At which strain along [1-100] under uniaxial stress does Cd3Cu2P10 (R3m) have a uniaxial stress of -1.2 GPa, within 0.1 GPa? Calculations with PBE in CP2K 2026.2 provide the answer. We cannot choose the setting freely, because runs are possible only at -1, -0.5, +0.5 and +1 %.

We start at +0.5 % and obtain 0.6 GPa. Our current result is too high. We know from physics that more stretching needs more tensile stress. This points to -1 % as the next setting, and the calculation gives -1.2 GPa. With this value inside the tolerance, the search is complete after two runs.